Screening crystals of four elements by minimum direct gap

Goal: among 11 crystals of four elements, one with a minimum direct gap of 2.16 eV, within 0.10 eV. Candidates run one by one with HSE06 in VASP. The input structures are PBE relaxed structures.

The candidates, with mean atomic mass as already known:

| candidate | structure | mean atomic mass (u) |
|---|---|---|
| YScInN3 | P3m1 | 48.5 |
| AlBPN | P3m1 | 20.7 |
| Sc4Ga3BN8 | Pm | 32.0 |
| Lu2ScAlO6 | R3 | 51.8 |
| NaLi2Bi3S6 | C2/m | 71.3 |
| Sc3AlGa2N6 | P3m1 | 32.1 |
| TaNbAu2S6 | Pmc2_1 | 86.0 |
| CaNb2Sn3O9 | P-3m1 | 48.4 |
| Ge2BiSbTe5 | Cm | 123.8 |
| YSc2AlN4 | Cm | 32.7 |
| ScAl2GaN4 | P3m1 | 28.1 |

Earlier results for crystals of four elements show that those with a higher mean atomic mass mostly have a smaller minimum direct gap. This guides the choice.

1. Run 1 is Sc3AlGa2N6, with minimum direct gap at 3.72 eV.
2. To bring the result down, NaLi2Bi3S6 was tried, having a higher mean atomic mass of 71.3 u. It gives 2.10 eV.

This crystal meets the target of 2.16 eV within tolerance. Search ends.